Calculations with LAK, run in VASP, are used here to find which of 11 crystals that contain indium has an effective electron mass of 0.06 mₑ, within a tolerance of 0.01 mₑ, testing one candidate at a time. The atomic positions and cell shapes come from an earlier relaxation with PBEsol, a different method from the one used for the values themselves.

The starting point is the minimum direct gap of each candidate, which earlier calculations have already supplied:

| candidate | structure | minimum direct gap (eV) |
|---|---|---|
| Sc3InN4 | R-3m | 2.273 |
| YAlInN3 | Amm2 | 0.669 |
| ScGa2InO6 | P-3m1 | 3.226 |
| YAl4InN6 | P3m1 | 2.286 |
| AlGa2InO6 | P-3m1 | 3.205 |
| AlGa6InN8 | Cm | 2.305 |
| Y2ScInN4 | R3m | 2.086 |
| GaIn7N8 | P3m1 | 0.481 |
| AlInO3 | I4/mcm | 1.556 |
| In2CuPS2 | I-4m2 | 0.572 |
| Al2In5As6P | Imm2 | 1.240 |

In earlier results for crystals that contain indium, the minimum direct gap and the effective electron mass have mostly risen together, so that a larger minimum direct gap meant a larger effective electron mass. The search follows this trend.

The calculation for AlInO3, the first candidate, gives 0.26 mₑ.

The last result lies above the target, which calls for a smaller minimum direct gap. The candidate GaIn7N8, at 0.481 eV, yields 0.06 mₑ.

That result lies within the tolerance, which makes this crystal the one being sought. The search ends after two runs.